The aim is to find, among 10 crystals that contain tellurium, a crystal whose density is 4.4 g/cm³ within 0.1 g/cm³. Each candidate is calculated in turn with mBEEF in VASP.

The mean atomic mass is available for all candidates and appears in the following table.

```
candidate           mean atomic mass (u)
Al2HgTe4 (P-42m)                     109
Mg4TeSe3 (Pm-3m)                      58
ZnCdTe2 (P-4m2)                      108
Sc2GeTe2Se2 (R-3m)                    82
ZnTe (zinc blende)                    96
MgTe (R3m)                            76
ZnAl2Te4 (P-42m)                      90
Al2CdTe4 (P-42m)                      97
CdTe (R3m)                           120
Al2CuAgTe4 (I-4)                      92
```

Earlier results for crystals that contain tellurium show that those with a higher mean atomic mass mostly have a higher density. This guides the choice among the candidates. Starting with Al2HgTe4, the result is 5.5 g/cm³. The result is above the target. A lower mean atomic mass is chosen next: MgTe, with 76 u, which gives 3.7 g/cm³. A straight line through the last two results puts the target at a mean atomic mass of about 89 u. Of the remaining candidates, ZnAl2Te4 comes nearest, with 90 u. It gives 4.8 g/cm³. A linear estimate from the last two results places the target near a mean atomic mass of 85 u. The closest remaining candidate is Sc2GeTe2Se2, at 82 u, which gives 4.4 g/cm³. This crystal is the one that was sought. Its value matches the target of 4.4 g/cm³ within the tolerance.